At which volume per atom does the band gap of MgO (CsCl type) reach 6.2 eV, within 0.1 eV? We answer this with LDA calculations in the unnamed plane-wave code. For this question, the workflow performs runs at 4.399, 5.094, 5.557, 6.02 and 9.027 Å³ and at no intermediate setting.

At 4.399 Å³, the first calculation yields 7.3 eV. The first run uses a setting at the end of the available range and gives a value that is too high. Only settings on one side remain, so the next run uses 5.557 Å³, which gives 6.5 eV. A straight line through the two latest results meets the target near 5.99 Å³, so the next run uses 6.02 Å³ and returns 6.2 eV. This value falls within the tolerance, and the search concludes.